For CdPbS2 (P4/mmm), we look for the pressure giving a lattice parameter c of 5.6007 Å, accepting results within 0.0080 Å. The calculations use PBE in GPAW. No intermediate settings are available, as runs are limited to 0, 1.5, 3 and 6 GPa.

The search begins with a run at 0 GPa. The result is 5.7589 Å. Because pressure usually shortens the lattice parameters and the current value is too high, the workflow selects 3 GPa as the next setting. It returns 5.6695 Å. Drawing a straight line through the two most recent points suggests about 5.3 GPa. The closest setting that can be used is 6 GPa, yielding 5.5960 Å. This meets the target of 5.6007 Å within the tolerance, which concludes the search.